## Finding a crystal with a target maximum zone-centre phonon frequency without LO shift among crystals of space group Cmmm

Here the search is over 8 crystals of space group Cmmm for a maximum zone-centre phonon frequency without LO shift of 185 cm⁻¹, allowing 20 cm⁻¹. The calculations are done one at a time with PBEsol in VASP 6.6.1. Earlier calculations give the mean nearest-neighbour distance for every candidate, listed below.

| candidate | mean nearest-neighbour distance (Å) |
|---|---|
| In3Ni2Cu | 2.603 |
| TiNbSi2 | 2.560 |
| Mg5ZnSe6 | 2.690 |
| TiTaSi2 | 2.559 |
| ZnAu3 | 2.811 |
| CaMgC4 | 1.609 |
| HfGe2SnO8 | 1.932 |
| TiVSi2 | 2.504 |

Among crystals of space group Cmmm, the earlier results show a trend: a larger mean nearest-neighbour distance mostly comes with a lower maximum zone-centre phonon frequency without LO shift. This tells us where to look. First up is TiTaSi2, and its maximum zone-centre phonon frequency without LO shift is 381 cm⁻¹. This is too high. Going to a larger mean nearest-neighbour distance leads to Mg5ZnSe6, at 2.690 Å, which gives 228 cm⁻¹. From a straight line through the two most recent results, the target should sit at a mean nearest-neighbour distance of about 2.727 Å. The best match left is ZnAu3 at 2.811 Å, giving 179 cm⁻¹. This crystal matches the target within tolerance, which ends the search.